### A crystal with a chosen Debye temperature among crystals that contain lead

Which of these 11 crystals that contain lead comes to a Debye temperature of 308.4 K, within 10.0 K? Each is calculated in turn with r2SCAN using VASP. For each candidate, the volume per atom is already known from previous calculations:

```
candidate   structure  volume per atom (Å³)
LaAlPbO4         I4mm                  12.9
Pb3TeSeS         P3m1                  30.2
Pt3Pb      Cu3Au type                  17.2
Sn3PbSe4        Pm-3m                  27.8
Rb2PbCl6        Fm-3m                  30.1
ThPb3      Cu3Au type                  29.4
TaPbNO2        P4/mmm                  13.4
SrNb2PbO6       Fm-3m                  13.3
PbS         rock salt                  26.7
SnPb3Te4         Cmmm                  34.3
PbO2             Pbcn                  13.8
```

Within crystals that contain lead, earlier results link a larger volume per atom to a lower Debye temperature in most cases. This points the search to the next candidate. The first candidate is SnPb3Te4, with a Debye temperature of 192.7 K. To raise the result, we choose PbS, whose volume per atom of 26.7 Å³ is smaller. The calculation gives 234.8 K. Based on a straight line through the last two values, the target lies at a volume per atom of approximately 13.4 Å³. The closest candidate not yet calculated is TaPbNO2, at 13.4 Å³, and its result is 463.4 K. To lower the result, we choose Pt3Pb, whose volume per atom of 17.2 Å³ is larger. The calculation gives 203.8 K. The last two results, joined by a straight line, reach the target at a volume per atom of about 15.7 Å³. Next comes PbO2, the closest left at 13.8 Å³, which gives 303.4 K. That settles the search: this crystal is the one wanted.